Picking a crystal by Young's modulus among crystals that contain gallium

The question is which of 11 crystals that contain gallium has a Young's modulus of 59 GPa, within 2 GPa. I calculated the Young's modulus with PET-OMAD-S in UPET 0.3.1, one candidate at a time. These are the mean nearest-neighbour distance values from earlier calculations, one per candidate:

```
candidate       structure  mean nearest-neighbour distance (Å)
Ga2InSb3             P3m1                               2.6738
Ga3InAsP3            P3m1                               2.3948
Al2Ga2P3N              Cm                               2.1141
Al2Ga2Sb3P           Amm2                               2.5195
GaCuSe2             I-42d                               2.3945
Al6Ga4In2As3P9         P1                               2.3853
Ga2InAs3            I-4m2                               2.4922
Ga4SbAs3            P-43m                               2.4892
Sc3GaPb             Pm-3m                               2.7064
Ga2CuPSeS          C222_1                               2.3133
Sc6AlGa3N10          Amm2                               2.1451
```

Earlier results for crystals that contain gallium show that a larger mean nearest-neighbour distance mostly goes with a lower Young's modulus, so that's a useful guide for picking the next candidate. Starting with GaCuSe2, the calculated Young's modulus is 72 GPa. That's too high, so next is a crystal with a larger mean nearest-neighbour distance: Ga3InAsP3, at 2.3948 Å. It gives 95 GPa. Ga3InAsP3 went in the opposite direction to what the mean nearest-neighbour distance suggested, so the mean nearest-neighbour distance is only a rough guide. Since the result is above the target, I picked a crystal with a larger mean nearest-neighbour distance, Ga4SbAs3 with 2.4892 Å, and got 89 GPa. Too high. Moving to a larger mean nearest-neighbour distance, the next candidate is Al2Ga2Sb3P (2.5195 Å), which gives 73 GPa. Since the result is above the target, I picked a crystal with a larger mean nearest-neighbour distance, Ga2InSb3 with 2.6738 Å, and got 59 GPa. This one meets the target of 59 GPa, so the search ends here after five runs.